## Finding the pressure at which ZrTiSe4 (P-4m2) reaches a target lattice parameter c

The lattice parameter c of ZrTiSe4 (P-4m2) should come to 6.451 Å, within 0.004 Å. Calculations in Quantum ESPRESSO with PBEsol show at which pressure this happens. Runs are possible only at 0, 1, 2 and 3 GPa.

A run at 0 GPa opens the search with 6.506 Å.
The value so far is too high. Since pressure usually shortens the lattice parameters, the next run uses 2 GPa. It gives 6.450 Å.
With 6.450 Å at 2 GPa, the search ends after two runs.